Target: a maximum zone-centre phonon frequency without LO shift of 659 cm⁻¹, with a tolerance of 20 cm⁻¹. Candidates: 13 crystals that contain tantalum. Each is calculated in turn with r2SCAN in the unnamed code. Earlier calculations give the following values of mean nearest-neighbour distance for the candidates:

```
candidate  structure  mean nearest-neighbour distance (Å)
TaVN          P4/nmm                                 2.13
TaS        NiAs type                                 2.51
TaNbV2O10         Pm                                 1.77
TaMoC2         P-3m1                                 2.23
Sr2TaAlO6      Fm-3m                                 2.09
TaAlCu2       P4/mmm                                 2.57
Ba2TaRuO6      Fm-3m                                 2.17
Ta2Si         I4/mcm                                 2.59
Ti2TaC2N       P-3m1                                 2.16
Ta3W2           Fmmm                                 2.75
Ta3Mo3N4        P4mm                                 2.17
TaMn2       P6_3/mmc                                 2.48
TaPb2BiO6       I4/m                                 2.15
```

Among crystals that contain tantalum, a larger mean nearest-neighbour distance has mostly gone with a lower maximum zone-centre phonon frequency without LO shift in earlier results, and this guides which candidate we try. We start with TaAlCu2. Its maximum zone-centre phonon frequency without LO shift comes out as 299 cm⁻¹. The result is below the target, which points to a crystal with a smaller mean nearest-neighbour distance. For Ba2TaRuO6, with a mean nearest-neighbour distance of 2.17 Å, the value obtained is 787 cm⁻¹. A linear estimate based on the last two results gives a mean nearest-neighbour distance of about 2.27 Å. The closest remaining candidate, TaMoC2 with 2.23 Å, gives 647 cm⁻¹. That matches the target within the tolerance. This crystal is the one we were looking for.